### Progress report: searching crystals of space group P-6m2 for a chosen elastic constant C13

Which of the 11 crystals of space group P-6m2 reaches an elastic constant C13 of 50.50 GPa, within 6.00 GPa? We answer this by calculating candidates one at a time with PBEsol in the unnamed plane-wave code.

Below are the values of volume per atom for all candidates, as obtained in earlier calculations.

```
candidate,volume per atom (Å³)
Ta2P3,16.405
Ta3MoN4,10.448
TaPt6Mo,15.196
V3MoN4,8.739
Nb3MoN4,10.285
MgBe3,11.489
LaLuO3,19.603
ScIn3C3,17.484
Ta3Nb2N5,10.642
TaVCN,11.388
WP2,16.163
```

A useful guide comes from earlier results for crystals of space group P-6m2: where the volume per atom is larger, the elastic constant C13 is mostly lower. A first run for WP2 yields 127.03 GPa. Too high. We therefore moved to a larger volume per atom and took ScIn3C3, with 17.484 Å³. It yields 52.86 GPa. This crystal meets the target within the tolerance, so no further candidates were needed after two runs.